The goal is a Debye temperature of 748 K, within 20 K, for InN (rock salt), and the setting we vary is the share of In replaced by Sc. All runs use r2SCAN in VASP 6.6.1. Runs are only possible at the following settings: 0, 25, 50, 75 and 100 %.

The first run, at 25 %, gives 560 K.

That is below the target. To see which way the value moves, we also ran at 0 % and obtained 509 K.

The value changed in the wrong direction, so we go to the other side, to 75 %, and get 749 K.

This meets the tolerance, and the search is finished.